Finding the pressure that gives In2SbP (R3m) a chosen volume per atom

Our task is to find the pressure for which the volume per atom of In2SbP (R3m) comes to 28.733 Å³, allowing a deviation of 0.200 Å³. The calculations are done with MACE-MPA-0 in MACE 0.3.16. Keep in mind that the search is limited to the settings 0, 2, 4, 6 and 8 GPa, because runs can only be carried out at these.

Our first calculation is at 2 GPa. The result is 30.013 Å³.

The result so far is too high. Since pressure lowers the volume per atom, the next setting should lie on the side that corrects this, so we ran 6 GPa, which gave 28.201 Å³.

A linear estimate from the last two runs puts the target at roughly 4.8 GPa. The nearest setting available is 4 GPa, and the run there yields 29.032 Å³.

The target of 28.733 Å³ falls between the results of the neighbouring settings 4 GPa and 6 GPa. Because neither result is within the tolerance and there is nothing in between to try, the search ends here. The closest result, 29.032 Å³, comes from 4 GPa. A straight-line estimate between the two gives about 4.7 GPa.